WMo3Se6S2 (Cm): biaxial strain in the (100) plane for a specified density

At which biaxial strain in the (100) plane does WMo3Se6S2 (Cm) have a density of 7.127 g/cm³, within 0.030 g/cm³? This is determined with PET-MAD-S 1.6+D3(BJ) calculations in UPET. Calculations can be set up at -4.5, -3, -1.5 and 0 % and at no other settings.

The first run, at 0 %, gives 6.964 g/cm³.

The current value is too low, and stretching a crystal usually lowers its density. The search therefore moves to −1.5 %. The result there is 7.148 g/cm³.

With this result inside the tolerance, the search ends. It took two runs.